The question is at which shear strain between [001] and [010] the mean nearest-neighbour distance of Co3Pd3Si2Ge (Pm) reaches 2.3244 Å, within 0.0004 Å, and MACE-MPA-0 calculations in MACE are used to find it. The choice is restricted to 0, +2.25, +4.5 and +6.75 %, since those are the only settings at which runs can be made.

The search begins at 0 %, which gives 2.3272 Å. The first run used the setting at the very end of the range, and its result was too high, so the search continued with the settings on the only side left, beginning with +4.5 %. It gave 2.3217 Å. A straight line through the last two runs reaches the target at about +2.3 %. The nearest available setting is +2.25 %, which gives 2.3246 Å. That falls within the tolerance, so no further runs are needed.

Putting the runs together in the order they were made gives the following table.

```
strain (%)  mean nearest-neighbour distance (Å)
0                                        2.3272
4.5                                      2.3217
2.25                                     2.3246
```